# Selecting from crystals that contain iodine by volume per atom

Which of 8 crystals that contain iodine has a volume per atom of 46.56 Å³, within 1.00 Å³? The volume per atom is calculated with revPBE+D3(BJ) in SIESTA 5.4.2, one candidate at a time. The table below lists the mean atomic mass of each candidate, which is already known.

```
candidate           mean atomic mass (u)
Cs2SnPbIBr5 (Pmmm)                 111.8
Cs2IBrO6 (Cm)                       56.9
CsGeI3 (P4/mbm)                    117.2
Rb2ICl (P4/mmm)                     83.3
RbIO3 (R3m)                         52.1
Cs2SnPbI6 (P4/mmm)                 135.3
Cs2SnPbI5Br (Pmmm)                 130.6
Cs2GePbI6 (P4/m)                   130.7
```

Guiding the choice is a trend from earlier results for crystals that contain iodine: those with a higher mean atomic mass mostly have a larger volume per atom. First up: CsGeI3, with a volume per atom of 41.84 Å³. Too low. Turning to a higher mean atomic mass, the next candidate is Cs2SnPbI5Br (130.6 u), which gives 46.77 Å³. This is the crystal that was looked for. It meets 46.56 Å³, and the search needed two runs.